Using SIESTA with LDA, runs at several values of the biaxial strain in the (001) plane are made until the volume per atom of SrScSi2Sn2 (Amm2) is within 0.02 Å³ of 22.27 Å³. Runs are available only at the following settings: -1.5, -1, -0.5 and 0 %.

The first calculation is done at -1 % and comes out at 22.03 Å³.

Going to -0.5 % is the natural next step, because the value is too low and stretching a crystal usually gives it more volume. The run at -0.5 % gives 22.15 Å³.

The last two runs, joined by a straight line, give an estimate of about 0.00 %. The next run therefore goes to 0 %, the nearest available setting, giving 22.27 Å³.

This is close enough to 22.27 Å³, so no further runs are needed.